## Finding the pressure at which PbSb2O6 (P-31m) reaches a wanted lattice parameter a

I want the pressure at which PbSb2O6 (P-31m) has a lattice parameter a of 5.433 Å, to within 0.003 Å. To find it, I run vdW-DF-cx calculations in SIESTA 5.4.2. I can only carry out calculations at 0, 3, 6 and 12 GPa and at no other setting.

At 3 GPa I obtain 5.410 Å.

0 GPa is the next setting I try, because the value is too low and pressure usually shortens the lattice parameters. It yields 5.432 Å.

I am now within the tolerance of the target and stop after two runs.